Zirconium-doped crystals that contain nitrogen: picking one by its maximum gap near the Fermi level

Out of 12 zirconium-doped crystals that contain nitrogen, we look for one with a maximum gap near the Fermi level of 1.620 eV, within 0.090 eV, and compute the maximum gap near the Fermi level one candidate at a time with r2SCAN in the unnamed code. Here is the change in volume per atom for each candidate, taken from earlier calculations.

| candidate | crystal structure | defect | change in volume (%) |
|---|---|---|---|
| YScInN3 | P3m1 | Zr-doped, cell of 24 atoms | -1.6 |
| HfNF | half-Heusler | Zr-doped, cell of 48 atoms | 0.1 |
| ThCN | C2/m | Zr-doped, cell of 24 atoms | -3.2 |
| Hf2CN4 | P-3m1 | Zr-doped, cell of 28 atoms | 0.3 |
| YN | rock salt | Zr-doped, cell of 54 atoms | -1.0 |
| ScInN2 | R-3m | Zr-doped, +1.6% biaxial strain in the (0001) plane, cell of 28 atoms | 0.3 |
| Y3Sc4N7 | R3m | Zr-doped, cell of 42 atoms | -1.1 |
| YAl4N5 | C2/m | Zr-doped, cell of 60 atoms | 1.8 |
| InAlN2 | I-42d | Zr-doped, cell of 32 atoms | 0.9 |
| TaNO | P2_1/c | Zr-doped, cell of 24 atoms | 1.5 |
| Mg2TaN3 | C2/m | Zr-doped, cell of 36 atoms | 1.3 |
| ScAl2InN4 | I-4 | Zr-doped, cell of 32 atoms | 1.2 |

Among zirconium-doped crystals that contain nitrogen, a larger change in volume per atom mostly goes with a larger maximum gap near the Fermi level, judging by earlier results. That guides our choice here. We try Zr-doped HfNF first and find 4.203 eV. Since we're above the target, we try Zr-doped ThCN, with its smaller change in volume per atom of -3.2 %. It gives 1.617 eV. That is the one we want, so we stop the search after two runs.